This entry determines the biaxial strain in its plane at which the minimum direct gap of Mo4Se7S (single layer) reaches 1.586 eV, within 0.008 eV, using PBE calculations in PySCF. The geometries used here come from an earlier relaxation with PBEsol. Runs exist for -1, 0, +1 and +2 % only.

The first run, at -1 %, gives 1.604 eV. Too high a value at the very first setting, which lies at one end of the range, leaves settings on one side only. Of these, +1 % is tried next and gives 1.505 eV. With the target bracketed by -1 % and +1 %, a run at 0 % follows and yields 1.585 eV. That result meets the target of 1.586 eV within the tolerance, so no further runs are needed. Interpolation between the runs places an exact 1.586 eV at roughly -0.05 %.